### Effect of pressure on the volume per atom of Ti3VSi4 (Pm)

The question is at which pressure the volume per atom of Ti3VSi4 (Pm) reaches 13.292 Å³, within 0.070 Å³. We answer it with PBEsol calculations in VASP 6.6.1. Keep in mind that the calculations are available at 0, 5, 10, 15 and 20 GPa and at no other settings.

A first calculation at 0 GPa returns 14.082 Å³.

The current value is too high, and pressure lowers the volume per atom. This points to 10 GPa as the next setting. The run gives 13.325 Å³. That result is close enough to the target, and the search ends.